### GaInSb2 (P3m1): biaxial strain in the (0001) plane required for a target volume per atom

Question: at which biaxial strain in the (0001) plane does the volume per atom of GaInSb2 (P3m1) reach 32.32 Å³, within 0.09 Å³? Answered by calculations with PBEsol in VASP 6.6.1. Settings that can be run are limited to -2, -1, 0, +1 and +2 %.

Initial setting 0 %. Result: 31.58 Å³.

Value too low at this point. Because stretching a crystal usually gives it more volume, the correction points toward +2 %. Run at +2 %: 32.51 Å³.

Between 0 % and +2 %: next setting +1 %, result 32.06 Å³.

Search ended without a match. The results for +1 % and +2 %, which are neighbouring settings, lie on either side of 32.32 Å³, both outside tolerance. +2 % is closest at 32.51 Å³. Interpolated setting for the target: about +1.6 %.